A screen of crystals that contain tin for a chosen effective hole mass

Calculations with PBE in VASP, performed for one candidate at a time, were used to find which of 11 crystals that contain tin has an effective hole mass of 1.124 mₑ, within 0.080 mₑ. For each candidate, the table below lists the band gap from earlier calculations.

\begin{tabular}{lrr}
\hline
candidate & structure & band gap (eV) \\
\hline
SnPb4Te4Se & Imm2 & 0.448 \\
GeSnC14 & P-42m & 1.778 \\
Mg4HfSnO8 & P2/m & 3.348 \\
Si2GeSnO8 & Immm & 2.132 \\
CdSnO2 & P2\_1/m & 0.596 \\
Cs2SnPbI3Cl3 & Pmmm & 1.069 \\
ZrZn4SiGeSnN8 & P1 & 1.644 \\
BaSnO2 & R3m & 1.792 \\
K2SnI6 & P4/mnc & 0.664 \\
SnPO3 & P2\_1/c & 3.780 \\
Mg4ZrSi2SnN8 & P1 & 2.274 \\
\hline
\end{tabular}

In earlier results for crystals that contain tin, those with a larger band gap were mostly found to have a larger effective hole mass, and the candidates were selected accordingly. We began with Si2GeSnO8, whose effective hole mass comes out as 1.382 mₑ. With the value above the target, we turned to GeSnC14, whose band gap is smaller at 1.778 eV, giving 0.367 mₑ. Being too low, the value calls for a larger band gap. For BaSnO2, with 1.792 eV, the result is 1.122 mₑ. This crystal is therefore the one sought, and the search ended after three runs.